### Searching point defects in crystals that contain tungsten for a chosen change in volume per atom

The aim was to find, among 16 point defects in crystals that contain tungsten, one whose change in volume per atom is 1.001 % to within 0.200 %, calculating candidates one after another with r2SCAN+D3(BJ) in VASP 6.6.1. Earlier calculations give the distance to the site's neighbours of each candidate, listed below.

| candidate | crystal structure | defect | mean distance to neighbours (Å) |
|---|---|---|---|
| W2Mo2SeS7 | P3m1 | 4.76% P | 2.402 |
| W2Se3S | P3m1 | V-doped, cell of 24 atoms | 2.426 |
| W4Te2Se3S3 | P3m1 | Sb-doped, cell of 36 atoms | 2.777 |
| Nb2WMoS8 | Pmm2 | 25% Bi | 2.650 |
| NbWSe3S | P3m1 | 8.33% Bi | 2.913 |
| W2Te2SeS | P3m1 | Bi-doped, cell of 24 atoms | 2.855 |
| TaWS4 | P-6m2 | 25% Sb | 2.887 |
| W4Te3Se5 | P3m1 | 20% P | 2.393 |
| TaWSe2S2 | P-6m2 | P-doped, cell of 24 atoms | 2.388 |
| WMo3Se4S4 | R3m | Br-doped, cell of 24 atoms | 2.654 |
| WMoSe4 | Pmmn | 12.5% Bi | 2.884 |
| WSe2 | P6_3/mmc | Mg-doped, cell of 24 atoms | 2.605 |
| W4Se5S3 | P3m1 | 16.7% As | 2.560 |
| ReWMo2S8 | Pmm2 | Sc-doped, cell of 24 atoms | 2.471 |
| TaWMo2S8 | P3m1 | 4.17% Sb | 2.921 |
| WMoTeS3 | P3m1 | Sb-doped, cell of 24 atoms | 2.568 |

Among point defects in crystals that contain tungsten, a larger distance to the site's neighbours has mostly gone with a larger change in volume per atom in earlier results, and this guides which candidate to try. For Nb2WMoS8 with 25% Bi, the first candidate, the change in volume per atom is 4.173 %. This is too high, so we turned to a crystal with a smaller distance to the site's neighbours: W4Te3Se5 with 20% P, whose distance to the site's neighbours is 2.393 Å, gives -1.234 %. The last two results, taken on a straight line, call for a distance to the site's neighbours near 2.499 Å, and the best match remaining, Sc-doped ReWMo2S8 with 2.471 Å, gives 1.020 %. This lies within the tolerance around the target of 1.001 %, so this crystal is the one sought, found after three runs.